Aim: among 10 crystals of space group P3m1, find one with a minimum direct gap of 0.5 eV, within 0.1 eV. Candidates are calculated one by one with r2SCAN in GPAW. The structures were relaxed beforehand with rVV10, a different method.

Below, the mean atomic mass of each candidate, known in advance.

```
candidate   mean atomic mass (u)
GaGe2BiSe5                    91
Mo2TeS3                       69
ZrSeS                         67
ScGe2SbTe5                   106
ScGe2SbSe5                    79
W3MoSe2S6                     83
WMoTe3S                      116
ScGe2SbS5                     52
HfSeS                         97
Mo2Te3Se                     109
```

Among crystals of space group P3m1, those whose mean atomic mass is higher have mostly shown a smaller minimum direct gap in earlier results. The search uses this as a guide.

First up is W3MoSe2S6, at 1.0 eV.

The result is too high. Next comes ScGe2SbTe5, whose mean atomic mass is higher (106 u). It gives 0.4 eV.

The result meets the target of 0.5 eV, which ends the search with this crystal.